One candidate at a time, the minimum direct gap is calculated with PBE+D3 in GPAW until one of 11 crystals that contain oxygen gives 1.5 eV within 0.1 eV. Structures: relaxed with PBEsol before these calculations.

Listed below, the mean atomic mass of every candidate, known beforehand.

```
candidate,mean atomic mass (u)
Zn2As2O7 (C2/m),35.69
Si3GeO8 (C2),23.74
SnO2 (P6_222),50.24
Bi2SeO2 (I4/mmm),105.79
SiO2 (Ima2),20.03
SiGe2SnO8 (C2/m),35.00
SiGeSnO6 (P2),35.05
KZn2BCl2O3 (R32),33.28
BiAsO4 (I4_1/a),57.98
Si2GeO6 (C222),24.98
SnO2 (rutile),50.24
```

Guide for the search: in crystals that contain oxygen, earlier results pair a higher mean atomic mass mostly with a smaller minimum direct gap.

1. For Zn2As2O7, calculated first, the result is 2.4 eV.
2. The result is too high. The next candidate is SnO2 (P6_222), with a higher mean atomic mass of 50.24 u. It gives 2.1 eV.
3. Since the value is above the target, BiAsO4 follows, with its higher mean atomic mass of 57.98 u. It gives 2.9 eV.
4. The value for BiAsO4 went the wrong way. The mean atomic mass is evidently not the only factor. A higher mean atomic mass should lower the result. Candidate Bi2SeO2 (105.79 u) gives 1.5 eV.

That matches the target within tolerance. The search ends with this crystal.